Searching crystals that contain sodium for a wanted mean nearest-neighbour distance

We look for a mean nearest-neighbour distance of 2.6480 Å, to within 0.0400 Å, among 13 crystals that contain sodium, calculating the candidates one by one with PBE in SIESTA.

For every candidate we already know the mean atomic mass, given in the following table.

| candidate | structure | mean atomic mass (u) |
|---|---|---|
| NaInTe2 | I4/mcm | 98 |
| Cs2NaYBr6 | Fm-3m | 86 |
| Na5Br4Cl | I4/mmm | 47 |
| NaLaSn2O6 | I-42m | 50 |
| Na3Ag2 | P4/mmm | 57 |
| NaBi | P4/mmm | 116 |
| NaCNO | R3m | 16 |
| NaLiO | P4/nmm | 15 |
| Na3AuCl4 | I4/mmm | 51 |
| Na2TaNbS6 | R3 | 51 |
| Na3ScI4F2 | I4/mmm | 66 |
| NaLiTe2 | P6_3/mmc | 71 |
| NaVS2 | R3m | 35 |

Within crystals that contain sodium, earlier results show the mean atomic masses and mean nearest-neighbour distances mostly rising together, with a higher mean atomic mass usually meaning a larger mean nearest-neighbour distance. This is what guides our choice.

For the first candidate, Na3Ag2, the calculation gives 3.1508 Å. The value is too high. NaVS2 has a lower mean atomic mass, namely 35 u, so it comes next, giving 2.5643 Å. From the last two results, a straight line reaches the target at a mean atomic mass of about 38 u. We take Na5Br4Cl (47 u), the nearest remaining candidate, and get 2.9404 Å. After three runs, the search stops without finding the crystal. The rule behind the search places its mean atomic mass between 35 u and 47 u, and no candidate left untried has a value there. The nearest we came was NaVS2, with 2.5643 Å.